# Selecting from crystals that contain vanadium by formation energy

The target is a formation energy of -0.751 eV/atom, within 0.030 eV/atom. The candidates are 15 crystals that contain vanadium. Each run uses PBE+D3(BJ) in VASP 6.6.1 on one candidate.

The volume per atom of each candidate is known from earlier calculations. The table lists these values.

<table>
<tr><th>candidate</th><th>volume per atom (Å³)</th></tr>
<tr><td>VSnSe2S2 (P3m1)</td><td>21.09</td></tr>
<tr><td>VMoSe4 (P-6m2)</td><td>19.48</td></tr>
<tr><td>VWTeS3 (Pmn2_1)</td><td>18.70</td></tr>
<tr><td>VMo3S8 (Imm2)</td><td>16.97</td></tr>
<tr><td>TiVS4 (P2/m)</td><td>16.85</td></tr>
<tr><td>VW3Te4S4 (P3m1)</td><td>20.29</td></tr>
<tr><td>VInSe2S2 (Cm)</td><td>21.78</td></tr>
<tr><td>VSn2Se6 (P-3m1)</td><td>23.40</td></tr>
<tr><td>ZrVS4 (P-6m2)</td><td>19.01</td></tr>
<tr><td>VMo3S8 (P-6m2)</td><td>17.06</td></tr>
<tr><td>VRe3Se3S5 (P3m1)</td><td>17.40</td></tr>
<tr><td>VW3S8 (Imm2)</td><td>17.10</td></tr>
<tr><td>VSnS4 (C2/m)</td><td>19.51</td></tr>
<tr><td>Ta2VMoS8 (Pmm2)</td><td>17.89</td></tr>
<tr><td>HfVS4 (P2/m)</td><td>18.77</td></tr>
</table>

Within crystals that contain vanadium, the formation energy is mostly higher where the volume per atom is larger. This rule from earlier results directs the search. Candidate 1 is VMo3S8 (Imm2), with a formation energy of -0.998 eV/atom. The result is too low. So the search turns to a larger volume per atom. The choice is VWTeS3, at 18.70 Å³. Its result is -0.742 eV/atom. The target of -0.751 eV/atom is reached within the tolerance. This crystal is the answer, found after two runs.